Which of 11 crystals of space group Cmc2_1 reaches a mean nearest-neighbour distance of 3.23 Å, to within 0.04 Å? Candidates are calculated in turn with PET-OMat-S in UPET 0.3.1.

The mean atomic mass of each candidate is already known and listed below.

| candidate | mean atomic mass (u) |
|---|---|
| Ga2InN3 | 49.4 |
| Cs2Te3 | 129.7 |
| Cs2Se3 | 100.5 |
| ScIn2N3 | 52.8 |
| Cd3SeS2 | 80.1 |
| CrMo2N3 | 47.7 |
| Si2N2O | 20.0 |
| TaGaO4 | 52.4 |
| Ta2CN | 97.0 |
| MoCS | 46.7 |
| BaNiF4 | 45.3 |

Earlier results for crystals of space group Cmc2_1 show that those with a higher mean atomic mass mostly have a larger mean nearest-neighbour distance, and this guides the choice of candidates. The first candidate is BaNiF4, with a mean nearest-neighbour distance of 2.12 Å. A value that is too low calls for a higher mean atomic mass, so Cs2Se3, whose mean atomic mass is 100.5 u, is calculated next, giving 2.89 Å. From a linear estimate, the target should correspond to a mean atomic mass of about 124.9 u. Next is Cs2Te3, whose mean atomic mass of 129.7 u is nearest to that, giving 3.24 Å. After three runs, Cs2Te3 gives 3.24 Å and meets the target.